Finding a specified ionisation energy among films that contain oxygen

Which of 12 films that contain oxygen has an ionisation energy of 7.4 eV, within 0.2 eV? We answer this by calculating one candidate at a time with PBEsol in Quantum ESPRESSO 7.5. We begin from values obtained in earlier calculations. The mean nearest-neighbour distance of each candidate is shown below.

| candidate | crystal structure | film | mean nearest-neighbour distance (Å) |
|---|---|---|---|
| Al2SiGeO7(010) | Cm | 11.8 Å | 1.7158 |
| SiGeO4(100) | P-42_1m | 4.3 Å | 1.7410 |
| KSbO3(11-20) | R-3 | 5.4 Å | 2.0578 |
| TiO2(110) | C2/m | 3.6 Å | 1.8117 |
| MgZnO2(10-10) | R-3m | 5.2 Å | 1.9144 |
| GaInO3(0001) | R-3 | 18.8 Å | 1.9861 |
| Na2O(111) | – | 13 Å, Na at the surface | 2.3943 |
| BaWO4(001) | I4_1/a | 6.3 Å | 1.9308 |
| YVO4(001) | I4_1/a | 8.3 Å | 1.8079 |
| SrCa3O4(010) | C2/m | 3.4 Å | 2.1556 |
| Ba2CaB2O6(100) | C2/m | 4.2 Å | 1.7030 |
| CaMgO2(10-10) | R-3m | 4.6 Å | 2.0339 |

Earlier results for films that contain oxygen show that those with a larger mean nearest-neighbour distance mostly have a lower ionisation energy. This guides the choice of the next candidate.

We begin with SiGeO4(100). Result: 8.7 eV. That is too high, so a crystal with a larger mean nearest-neighbour distance is next: MgZnO2(10-10), with a mean nearest-neighbour distance of 1.9144 Å. It gives 4.1 eV. A straight line through the two latest points gives a mean nearest-neighbour distance of about 1.7900 Å. The nearest candidate left is YVO4(001) (1.8079 Å), which gives 7.3 eV. The search is complete: this is the crystal we were after, found after three runs.